Here we search 11 gallium-doped crystals for a substitution energy of 3.45 eV, allowing 0.20 eV. The calculations use r2SCAN in the unnamed plane-wave code and treat one candidate at a time.

The table below summarizes the change in volume per atom of each candidate, taken from earlier calculations.

```
candidate    crystal structure                      defect  change in volume (%)
Ge3Sn                     Fmm2  Ga-doped, cell of 32 atoms                 -1.54
In2Si2O7                 Fd-3m  Ga-doped, cell of 44 atoms                  2.06
Ba3Zn2Au2P4              P-3m1  Ga-doped, cell of 44 atoms                  0.18
CaCuO2                  P4/mmm  Ga-doped, cell of 32 atoms                  0.88
TiMoSi                    Ima2  Ga-doped, cell of 24 atoms                  0.68
La2MgZn3Al4              P-4m2  Ga-doped, cell of 30 atoms                 -0.12
AlSi2O6                   C222  Ga-doped, cell of 36 atoms                  0.72
LaAlO3                    R-3c  Ga-doped, cell of 40 atoms                  1.05
Si2Sn                       Cm  Ga-doped, cell of 36 atoms                 -1.47
Ba2In2O5                  Ima2  Ga-doped, cell of 36 atoms                 -1.91
Si2Ge2SnC                   Cm  Ga-doped, cell of 36 atoms                 -1.57
```

The choice is guided by what earlier results show for gallium-doped crystals. Within this group, a larger change in volume per atom mostly comes with a higher substitution energy. We begin with Ga-doped Si2Sn, which gives -0.24 eV. Since the value is too low, the next candidate should have a larger change in volume per atom. We take Ga-doped LaAlO3, with 1.05 %, which gives 3.37 eV. Since this falls within the tolerance, this crystal is the answer, found after two runs.